There are 10 candidates, all of them crystals that contain tantalum. We want one with a formation energy of -2.70 eV/atom, accurate to 0.10 eV/atom. The calculations use LDA, run in Quantum ESPRESSO.

Earlier calculations provide one number per candidate, the mean nearest-neighbour distance. The table shows them.

```
candidate,mean nearest-neighbour distance (Å)
Ta2NbRuO8 (Cmm2),1.974
HfTaAl4 (F-43m),2.700
TaVN2 (P-6m2),2.098
TiTa2CN2 (Amm2),2.053
TaCuWMo3 (R3m),2.642
TaWTeS3 (P3m1),2.482
Ta2VN3 (P-6),2.033
TaMo2 (P-3m1),2.713
NaLiTaNbO6 (R3),1.960
Na4Ta3NbO12 (Im-3m),2.121
```

Earlier results give us a guide for crystals that contain tantalum. The mean nearest-neighbour distance and the formation energy mostly rise together in them. So a larger mean nearest-neighbour distance points to a higher formation energy.

Step 1: calculate TaCuWMo3. The result is 0.18 eV/atom.

This is too high. So we choose a crystal with a smaller mean nearest-neighbour distance: NaLiTaNbO6, with 1.960 Å. It gives -2.89 eV/atom.

The linear estimate gives a mean nearest-neighbour distance of 2.002 Å. The best match left is Ta2NbRuO8, at 1.974 Å. The calculation gives -2.73 eV/atom.

The value matches the target within the tolerance. This crystal is the one sought, found after three runs.